We looked for the pressure at which Sc2Ge2Te3S2 (Cm) has a density of 5.495 g/cm³, to within 0.030 g/cm³, using WC in SIESTA. The possible settings were 0, 1.5, 3 and 6 GPa, and runs were restricted to these.

We started at 0 GPa, which gave 4.962 g/cm³. Because pressure raises the density and the last result was too low, the next setting followed directly: 1.5 GPa. Its run gave 5.108 g/cm³. Following a straight line through the last two points, the target should be reached near 5.5 GPa. We used 6 GPa, the nearest available setting, and obtained 5.482 g/cm³. With that, the target was met and the search was closed.